### Finding the thickness of a film with (10-10) faces that gives PtTe (NiAs type) a target mean nearest-neighbour distance

For PtTe (NiAs type) we ask which thickness of a film with (10-10) faces gives a mean nearest-neighbour distance of 2.758 Å within 0.001 Å. The answer comes from a series of PBEsol calculations carried out in the unnamed plane-wave code. The available settings are 7.3, 11, 14.6 and 18.3 Å, and no others can be used for a run.

At 14.6 Å, the starting point, the result is 2.766 Å.

Since the result is too high and one run gives no direction, we add a run at 18.3 Å. It gives 2.770 Å.

Since the result moved away from the target, we try the other side at 11 Å, which gives 2.758 Å.

That is within the tolerance, and the search ends here.

All the runs above appear in the table below, in the order in which they were performed.

| thickness (Å) | mean nearest-neighbour distance (Å) |
|---|---|
| 14.6 | 2.766 |
| 18.3 | 2.770 |
| 11 | 2.758 |